Goal: find one of 10 crystals of three elements with a Debye temperature of 286.2 K, within 20.0 K. Candidates are calculated one by one with PET-MAD-S 1.6 in UPET 0.3.1.

The following table gives the known volume per atom of the candidates. All values are from earlier calculations.

<table>
<tr><th>candidate</th><th>volume per atom (Å³)</th></tr>
<tr><td>Mg2AsN3 (Cmc2_1)</td><td>11.99</td></tr>
<tr><td>HfTiC2 (Pmmn)</td><td>11.39</td></tr>
<tr><td>Ga5AsN4 (Cm)</td><td>13.10</td></tr>
<tr><td>Cd2Hg5Se7 (R3m)</td><td>29.53</td></tr>
<tr><td>Si3Ge5Pb2 (C2)</td><td>24.98</td></tr>
<tr><td>AgAuPt2 (P2/m)</td><td>16.19</td></tr>
<tr><td>Ru3SiGe4 (P3m1)</td><td>17.63</td></tr>
<tr><td>Lu2InN3 (P-3m1)</td><td>12.93</td></tr>
<tr><td>YSc2N3 (P4/mmm)</td><td>12.53</td></tr>
<tr><td>ZrTi3Si4 (P2_1/m)</td><td>15.58</td></tr>
</table>

For crystals of three elements, earlier results link the two properties. Those with a larger volume per atom mostly have a lower Debye temperature. The next candidate is chosen on this basis. Candidate 1 is Mg2AsN3, with a result of 650.8 K. Too high. We pick a candidate with a larger volume per atom, Si3Ge5Pb2 (24.98 Å³). The result is 281.0 K. This crystal meets the target of 286.2 K. The search ends here.